We seek, among 12 crystals that contain aluminium, a crystal whose effective electron mass is 2.255 mₑ, to within 0.030 mₑ. Candidates are calculated one after another with PBEsol in VASP. The table below lists the minimum direct gap of each candidate, as known from earlier calculations.

```json
[
  {"candidate": "Y5AlN6 (P31m)", "minimum direct gap (eV)": 1.6},
  {"candidate": "BaLaAlO4 (I4mm)", "minimum direct gap (eV)": 2.8},
  {"candidate": "Al2GaSbP2 (I-4m2)", "minimum direct gap (eV)": 1.0},
  {"candidate": "Al4GaAsP4 (R3m)", "minimum direct gap (eV)": 1.7},
  {"candidate": "Al2InSb3 (I-4m2)", "minimum direct gap (eV)": 0.8},
  {"candidate": "TaAlO4 (P2_1)", "minimum direct gap (eV)": 3.1},
  {"candidate": "ScAl2BiO6 (P2_1/c)", "minimum direct gap (eV)": 1.8},
  {"candidate": "MgAlSe2I (P2/m)", "minimum direct gap (eV)": 1.4},
  {"candidate": "Ga3AlN4 (P-43m)", "minimum direct gap (eV)": 2.3},
  {"candidate": "ScAlIn2N4 (P3m1)", "minimum direct gap (eV)": 0.9},
  {"candidate": "Al5BiSb4 (R3m)", "minimum direct gap (eV)": 0.9},
  {"candidate": "AlCuS2 (I-42d)", "minimum direct gap (eV)": 1.8}
]
```

In earlier results for crystals that contain aluminium, the minimum direct gap and the effective electron mass mostly rise together, so a larger minimum direct gap points to a larger effective electron mass. This rule informs the choice. The search starts with Al5BiSb4. The result is 0.063 mₑ. This is too low, so a crystal with a larger minimum direct gap comes next. It is TaAlO4, with a minimum direct gap of 3.1 eV, and it gives 2.257 mₑ. This meets the target of 2.255 mₑ within the tolerance. The crystal sought has been found after two runs.